Our task is to find a crystal. It should have an electron affinity of 4.48 eV, within 0.03 eV. The candidates are 12 films that contain gallium, and we calculate them one by one with PBEsol in Quantum ESPRESSO.

We already know the band gap for every candidate from earlier calculations. Here they are.

```
candidate          crystal structure    film  band gap (eV)
AlGaAsN(11-20)                   R3m   7.0 Å          0.804
GaCu2BSe4(100)                   I-4  10.8 Å          0.289
Al2GaIn3N6(010)                   Cm  14.9 Å          0.727
Al2GaInN4(11-20)                P3m1   6.5 Å          1.406
Ga2In3As5(11-20)                 R3m   6.3 Å          0.325
GaHO2(010)                      Pnma   7.4 Å          2.582
AlGa2N3(010)                    Imm2   4.7 Å          1.325
AlGa3As2P2(010)                   Cm   3.9 Å          1.719
Al4GaSb2P3(11-20)                R3m   4.1 Å          1.663
LiGaO2(100)                   Pna2_1  10.8 Å          1.984
Ga3AsP2(010)                      Cm  11.7 Å          0.948
GaIn4As4P(010)                  Imm2   8.4 Å          0.754
```

Earlier work on films that contain gallium gives us a hint. If the band gap is larger, the electron affinity is mostly smaller. We follow this hint when choosing.

The first candidate is Ga3AsP2(010). Its electron affinity comes out as 4.21 eV.

This result is too low. So we pick a crystal with a smaller band gap. We choose Ga2In3As5(11-20), whose band gap is 0.325 eV. It gives 4.64 eV.

A linear estimate from the last two results places the target near a band gap of 0.557 eV. The closest remaining candidate is Al2GaIn3N6(010), at 0.727 eV, giving 4.48 eV.

This crystal fits. The search is over.